Which biaxial strain in the (001) plane gives Ta3NbWMo3 (Cmm2) a mean nearest-neighbour distance of 2.7691 Å? We accept any result within 0.0007 Å. To find out, we run PBE calculations in CP2K 2026.2. Only the following settings can be chosen for a run: -0.5, 0, +0.5 and +1 %.

The first run is at 0 %. It gives 2.7732 Å.
The result is above the target. We do not yet know the direction to move. We try +0.5 % and get 2.7687 Å.
We have hit the target within the tolerance. The search is over.
One last step is an interpolation between the runs. By that estimate, exactly 2.7691 Å lies at about +0.456 %.